**Search among crystals that contain silicon for a target band gap**

The target was a band gap of 6.440 eV, within 0.100 eV, among 13 crystals that contain silicon. Calculations used PBEsol in CP2K 2026.2, one candidate at a time. The geometries came from an earlier relaxation with r2SCAN. The candidates and their known mean atomic masses are listed below.

| candidate | structure | mean atomic mass (u) |
|---|---|---|
| CoMoSi4 | R-3m | 44.5 |
| SiO2 | P3_221 | 20.0 |
| SiGe2SnO8 | Cmmm | 35.0 |
| SiC | P6_3mc | 20.0 |
| Si2SnN4 | Imma | 33.0 |
| CoNi5Ir2Si8 | Pm | 60.1 |
| SiGe | Cm | 50.4 |
| MgZnSi2GeO8 | Cm | 26.7 |
| Ni3IrSi4 | Pm | 60.1 |
| CaCdSi2O6 | C2/c | 30.5 |
| Ti2NiIrSi2 | Pmn2_1 | 67.1 |
| Co2SiGe | P2_1 | 54.6 |
| TiNbSi3Ge | C2 | 49.6 |

The search drew on earlier results for crystals that contain silicon, in which a higher mean atomic mass mostly coincided with a smaller band gap. The first candidate was SiGe, with a calculated band gap of 0.195 eV. Too low. A lower mean atomic mass was sought, and SiO2, at 20.0 u, gave 6.384 eV. With this result inside the tolerance, the crystal was identified and no further candidates were examined. The search used two runs.